### Selecting from crystals that contain mercury by transverse speed of sound

This brief records a search among 11 crystals that contain mercury for a transverse speed of sound of 2.1 km/s (tolerance 0.1 km/s). Each candidate is calculated in turn with MACE at the MACE-MPA-0 level. Each candidate is listed below together with its known mean atomic mass.

| candidate | mean atomic mass (u) |
|---|---|
| MgHg2Te3 (P3m1) | 134.7 |
| Mg4CdHgAs4 (Pm) | 71.0 |
| MgHgS2 (R3m) | 72.3 |
| Mg2Hg3Te5 (Imm2) | 128.8 |
| Zn2BeHgS4 (P3m1) | 58.6 |
| AlCu5Hg2 (I4/mmm) | 93.2 |
| Li2HgSiSe4 (I-42m) | 69.8 |
| NiAg2Hg (C2/m) | 118.8 |
| Mg4HgSe2S3 (R3m) | 55.2 |
| Mg3HgSeS3 (P3m1) | 56.1 |
| LuYHg6 (R-3m) | 183.4 |

Among crystals that contain mercury, a higher mean atomic mass has in earlier results mostly gone together with a lower transverse speed of sound. The search makes use of this tendency.

MgHgS2 is calculated first. Its transverse speed of sound is 1.9 km/s. The last value being too low, Mg4HgSe2S3 follows, with a lower mean atomic mass of 55.2 u. It returns 2.1 km/s. This is the crystal that was sought, and the search ends here.